At what pressure does ZrSiO4 (Cmmm) have a lattice parameter a of 6.29 Å, within 0.01 Å? PBEsol runs in GPAW are used to find out. The available settings are 0, 3, 6 and 12 GPa, and nothing in between can be run.

The first run, at 3 GPa, gives 6.35 Å.

The value so far is too high. Since pressure usually shortens the lattice parameters, the next setting is 6 GPa. It gives 6.33 Å.

By a linear estimate, the target lies near 12.0 GPa. The next run uses the nearest setting, 12 GPa, and returns 6.29 Å.

Here the search ends, since the result is within the tolerance.